This report tracks a search among 16 crystals that contain zinc for a minimum direct gap of 2.707 eV within 0.100 eV, using PBEsol in VASP, one candidate per run. Earlier calculations give the following mean nearest-neighbour distance for the candidates:

```
candidate           mean nearest-neighbour distance (Å)
ZnCd4SeS4 (Cm)                                   2.4573
ZnTeH4N2 (P2_1)                                  1.3612
CdZnS2 (P-4m2)                                   2.3823
ZnSnPbSe4 (I-4)                                  2.5557
MgZnCd2O4 (Cmc2_1)                               2.0249
LiZnPO4 (I-4)                                    1.6727
Zn2GaAgTe4 (I-42m)                               2.6437
Mg5ZnSe6 (Cmmm)                                  2.6902
Hf2ZnO5 (Cmcm)                                   2.0031
ZnInSiN3 (Cc)                                    1.8484
MgZn2CdS4 (Cm)                                   2.3644
Zn3BeTe4 (P3m1)                                  2.5540
MgSc4ZnSe8 (F-43m)                               2.5476
Zn2GeO4 (I-42d)                                  1.8234
ZrZn2GeO6 (R3)                                   1.9376
HfZnO3 (R3c)                                     2.0031
```

Among crystals that contain zinc, a larger mean nearest-neighbour distance has mostly gone with a smaller minimum direct gap in earlier results, and the choice follows this.

Starting with ZnInSiN3, we obtain a minimum direct gap of 1.859 eV.

Too low. We move to a smaller mean nearest-neighbour distance and take Zn2GeO4 (1.8234 Å), which gives 1.906 eV.

This is too low, so next is a crystal with a smaller mean nearest-neighbour distance: LiZnPO4, with 1.6727 Å. It gives 5.087 eV.

The search has ended without a match. The results so far and the search rule put the wanted mean nearest-neighbour distance between 1.6727 Å and 1.8234 Å, but no untried candidate falls in that range. The closest result came from Zn2GeO4, with 1.906 eV.